Calculations with PBEsol (VASP 6.6.1) were run on one candidate after the other to find which of 8 crystals that contain ruthenium has a mean nearest-neighbour distance of 2.33 Å, with a tolerance of 0.02 Å. For each candidate, the known mean atomic mass is given in the following table.

```
candidate          mean atomic mass (u)
PtRu3 (P-6m2)                    124.57
KLaHfRuO6 (F-43m)                 55.36
CoRuSi2Sb2 (R3m)                  76.62
Co3RhRu4 (Pmm2)                   85.50
Al2NiRu (P4mm)                    53.43
RuMo (P-3m1)                      98.51
Ru2MoB4 (Immm)                    48.76
RuSiS4 (Cmmm)                     42.90
```

Since, for crystals that contain ruthenium, a higher mean atomic mass has mostly been found together with a larger mean nearest-neighbour distance, this trend served as a guide for the choice.

The first candidate is PtRu3, with a calculated mean nearest-neighbour distance of 2.64 Å. The value lies above the target. The search therefore moves to Co3RhRu4, whose mean atomic mass of 85.50 u is lower, and obtains 2.54 Å. Too high. A crystal with a lower mean atomic mass is chosen, KLaHfRuO6 (55.36 u), and gives 2.13 Å. Next, CoRuSi2Sb2 is chosen, since its mean atomic mass of 76.62 u lies nearest to 70.06 u, where a straight line through the last two results meets the target. It gives 2.52 Å. Based on the results so far and the rule guiding the search, the sought crystal should have a mean atomic mass between 55.36 u and 76.62 u. None of the untried candidates falls in this interval, so the search ended without a match after four runs. The closest result was that of CoRuSi2Sb2, at 2.52 Å.